The aim is to find, among 9 crystals that contain indium, one with an effective hole mass of 0.10 mₑ, within 0.02 mₑ. We calculate the effective hole mass for one candidate at a time with r2SCAN in the unnamed plane-wave code. All geometries were relaxed with PBEsol first, and the values here were calculated on those. Earlier calculations have already provided the minimum direct gap for all candidates. They are:

```
candidate           minimum direct gap (eV)
Al5In2Sb4AsP2 (Cm)                     1.00
Ga3In2AsN4 (P1)                        0.60
Sc4InN5 (C2/m)                         1.68
In6AsP5 (P3m1)                         0.80
GaInO3 (Cm)                            1.93
Sc3InN4 (C2/m)                         1.79
In5As3P2 (R3m)                         0.44
AlGa2In2As5 (R3m)                      0.54
GaIn6P7 (R3m)                          0.90
```

For crystals that contain indium, earlier results point to a rule: a larger minimum direct gap usually means a larger effective hole mass. That guides the choice of candidates.

First up is Ga3In2AsN4. Its effective hole mass comes out at 0.17 mₑ. Since that is too high, we pick AlGa2In2As5, whose minimum direct gap is smaller at 0.54 eV. Its result is 0.11 mₑ. That fits, so the search stops with this crystal.